At which share of Cl replaced by I does the volume per atom of Ca6As2Br3Cl3 (P-4m2) come to 30.785 Å³, within 0.200 Å³? This is determined with PBEsol in Quantum ESPRESSO. No settings other than 0, 33.3, 66.7 and 100 % were considered in the runs.

At 33.3 %, the first run yields 28.680 Å³. The value is too low. Since one run does not show which way to go, a second run is made at 0 %, giving 27.478 Å³. A linear estimate from the last two runs places the target at about 92 %, so the nearest available setting, 100 %, is used. It gives 30.921 Å³. The target of 30.785 Å³ is met within the tolerance, and the search is stopped.